AlGa2InP4 (Cm): choosing the thickness of a film with (010) faces to reach a target ionisation energy

We want to find the thickness of a film with (010) faces at which AlGa2InP4 (Cm) has an ionisation energy of 6.174 eV, give or take 0.010 eV. The runs use PBE0@PBE in GPAW. The crystal structures had been relaxed with PBE before these calculations. The choice is limited to 4, 5.9, 7.9 and 9.9 Å. Runs at other settings are not possible.

At 5.9 Å, the first calculation gives 6.233 eV.

Since the result is too high and the direction is not yet known, a second run follows at 7.9 Å, giving 6.232 eV.

Still short of the target, though the direction is right. A run at 9.9 Å gives 6.180 eV.

The result lies within the tolerance, which completes the search after three runs.

The runs discussed above are listed in the table that follows, in the order they were performed.

| thickness (Å) | ionisation energy (eV) |
|---|---|
| 5.9 | 6.233 |
| 7.9 | 6.232 |
| 9.9 | 6.180 |